The task is to find, among 14 crystals of space group Cm, one whose minimum direct gap is 2.009 eV to within 0.100 eV. Each candidate is calculated separately with HSE06@PBE in GPAW. The geometry of each crystal was taken from a previous relaxation with PBE+D3(BJ). The mean atomic mass of every candidate is already known and is listed below.

| candidate | mean atomic mass (u) |
|---|---|
| W3MoSe4S4 | 90.97 |
| HfSeS | 96.51 |
| Ga2SbBr | 85.28 |
| ZrHf2Se4S2 | 92.02 |
| HfSn2Se5S | 93.65 |
| Bi4Te3S3 | 131.49 |
| Hf5Se4S6 | 93.38 |
| WMo2Se2S4 | 73.55 |
| AlGaIn2Se6 | 80.02 |
| CdSnO2 | 65.78 |
| Al2TeSe | 65.13 |
| Cd3HgBr3Cl5 | 79.57 |
| Ga4N3Cl3 | 42.73 |
| Ga8Te3Se3S2 | 77.60 |

The choice is guided by earlier results for crystals of space group Cm, in which a higher mean atomic mass mostly comes with a smaller minimum direct gap.

Our first choice is Cd3HgBr3Cl5, and its minimum direct gap is 3.519 eV.

The result is above the target. We therefore turn to a crystal with a higher mean atomic mass, namely HfSeS (96.51 u), and obtain 1.620 eV.

The linear estimate from the last two results is a mean atomic mass of about 93.04 u. Of the crystals left, Hf5Se4S6, at 93.38 u, is nearest, and it gives 1.439 eV.

The rule of thumb fails for Hf5Se4S6, whose result moved away from the target. So the mean atomic mass is not the whole story. We continue the search. To bring the value up, we pick a crystal whose mean atomic mass is lower: AlGaIn2Se6, at 80.02 u. The result is 1.959 eV.

Its value matches the target of 2.009 eV within the tolerance, and the search stops after four runs.